For SiGeN2O (P2_1), we searched for the biaxial strain in the (010) plane at which the band gap equals 3.650 eV to within 0.020 eV, using PBE+D3 as implemented in CP2K. Before these calculations, the structures were relaxed with a different method, PBEsol. Runs could be performed only at -1.5, -0.75, 0, +0.75 and +1.5 %.

We started at 0 %, which gives 3.887 eV. Because the value is too high and one run gives no direction, we made a second run at -0.75 %. This yields 3.957 eV. The last step went in the wrong direction, so the next run is on the other side, at +0.75 %. It gives 3.773 eV. Fitting a straight line to the last two points gives an estimate of about +1.75 %. The next run is at the nearest available setting, +1.5 %, and gives 3.638 eV. The result falls within the tolerance, which completes the search after four runs.